**Finding the pressure that gives Si3Ge2SnC2 (Cmm2) the wanted volume per atom**

The aim is to locate the pressure for which Si3Ge2SnC2 (Cmm2) has a volume per atom of 15.57 Å³, accurate to 0.05 Å³, and GPAW 26.7.0 calculations at the PBEsol level serve this purpose. Calculations are available only at 0, 2.5, 5 and 7.5 GPa, so the answer has to be drawn from these settings.

The first run, at 0 GPa, gives 16.22 Å³.
The result so far was too high, and since pressure lowers the volume per atom, the next run used 5 GPa, which gave 15.56 Å³.
This lies within the tolerance, and the search ended there.